The aim here is to find the biaxial strain in the (0001) plane that gives ZrVCN (P3m1) a volume per atom of 10.687 Å³ within 0.010 Å³. All calculations were done with PBEsol in VASP 6.6.1. Only 0, +0.5, +1 and +1.5 % can be used as settings.

At 0 %, the first calculation yields 10.594 Å³. At this point the result was too low. It is known that stretching a crystal usually gives it more volume, so the next run used +0.5 % and gave 10.684 Å³. This falls within the tolerance, which ends the search after two runs.